### A target formation energy among crystals of space group I-42d

The task is to find, among 12 crystals of space group I-42d, one whose formation energy is -0.13 eV/atom, within 0.03 eV/atom. Candidates are calculated one after another with MS1 in VASP 6.6.1.

Below, each candidate appears with its mean atomic mass, which is already known.

<table>
<tr><th>candidate</th><th>mean atomic mass (u)</th></tr>
<tr><td>CdSiAs2</td><td>72.58</td></tr>
<tr><td>MgGeP2</td><td>39.72</td></tr>
<tr><td>CaTiN2</td><td>28.99</td></tr>
<tr><td>GeSnAs2</td><td>85.30</td></tr>
<tr><td>MgGeN2</td><td>31.24</td></tr>
<tr><td>GePbP2</td><td>85.44</td></tr>
<tr><td>TiCdN2</td><td>47.07</td></tr>
<tr><td>SiSnP2</td><td>52.19</td></tr>
<tr><td>SiSnAs2</td><td>74.16</td></tr>
<tr><td>AlAuTe2</td><td>119.79</td></tr>
<tr><td>MgGeAs2</td><td>61.69</td></tr>
<tr><td>CdSiP2</td><td>50.61</td></tr>
</table>

For crystals of space group I-42d, earlier results show that the formation energy is mostly higher where the mean atomic mass is higher. We let this guide the search.

The calculation for CaTiN2, our first candidate, gives a formation energy of -1.38 eV/atom. The result is below the target, which points to a crystal with a higher mean atomic mass. For GeSnAs2, with a mean atomic mass of 85.30 u, the value obtained is 0.17 eV/atom. Drawing a straight line through the two latest results gives a mean atomic mass of about 74.40 u. We take SiSnAs2, at 74.16 u the closest of those left, and get 0.15 eV/atom. That result is too high, so a crystal with a lower mean atomic mass comes next: MgGeAs2, whose mean atomic mass is 61.69 u. It gives -0.33 eV/atom. The linear estimate from the last two results points to a mean atomic mass near 66.89 u. The nearest remaining crystal is CdSiAs2 (72.58 u), which gives -0.12 eV/atom. This is the crystal we were looking for, so the search ends here.